## Exercise: finding a target effective electron mass among crystals of space group P1 that contain sulfur

The task is to find, among 8 crystals of space group P1 that contain sulfur, one with an effective electron mass of 0.218 mₑ within 0.010 mₑ. Candidates are calculated one after another using PBEsol in VASP. For each candidate the band gap is known from earlier work, and the values are shown below.

| candidate | band gap (eV) |
|---|---|
| MgAg2SiS4 | 1.26 |
| AlAgTeS | 0.97 |
| Al4Cu4Te3SeS4 | 1.08 |
| Si2SnS2O4 | 2.03 |
| AlGa3TeSeS2 | 1.30 |
| Li2H6SeSO10 | 4.06 |
| In4Te3S3 | 0.88 |
| ZrCdAu6Se4S2 | 0.36 |

For crystals of space group P1 that contain sulfur, previous calculations suggest that the band gap and the effective electron mass tend to rise together. We choose the next candidate on that basis.

1. For AlAgTeS, the first candidate, the calculated effective electron mass is 0.168 mₑ.
2. Too low. A larger band gap should help, so MgAg2SiS4 is next, with a band gap of 1.26 eV. It gives 0.218 mₑ.

That is within the tolerance, so the search ends here after two runs.